### Finding the strain along [0001] under uniaxial stress that brings Li4Mg2SnPb (R-3m) to a chosen volume per atom

To find where the volume per atom of Li4Mg2SnPb (R-3m) comes to 19.821 Å³, within 0.060 Å³, we vary the strain along [0001] under uniaxial stress and calculate each setting with MACE-MPA-0 in MACE 0.3.16. Only the settings -3, -1.5, 0, +1.5 and +3 % are available for calculation.

At 0 %, the calculation returns 19.218 Å³.

The current value is too low. It is known that stretching a crystal usually gives it more volume, so the search shifts to +3 % and finds 19.811 Å³.

That meets the target of 19.821 Å³ within the tolerance, so no further runs are needed.